I look for an electron affinity of 2.7 eV, within 0.1 eV, among 8 films with (100) faces. Each candidate is calculated separately with rev-vdW-DF2 in VASP. Before computing the values, I relaxed the structures with PBE. From previous calculations, the candidates have the following band gaps:

```
candidate     crystal structure    film  band gap (eV)
HfO2(100)              P4_2/nmc   7.2 Å          3.611
In2SbAs(100)             Pmn2_1   9.1 Å          0.649
TiO2(100)                  C2/m  11.8 Å          2.756
BaBrCl(100)              P4/nmm   7.4 Å          4.527
SnSiO4(100)              Pmn2_1   9.0 Å          0.277
NbCuO3(100)                C2/m  10.2 Å          1.389
TiSnO4(100)                Cmmm  10.0 Å          0.926
ZrHfO4(100)                Pmmn   7.2 Å          3.540
```

I rely on a trend seen in earlier results for films with (100) faces: a larger band gap usually means a smaller electron affinity. Starting with TiO2(100): 5.0 eV. Too high. Moving to a larger band gap, the next choice is BaBrCl(100) (4.527 eV), which yields 2.7 eV. This crystal meets the target. Done after two runs.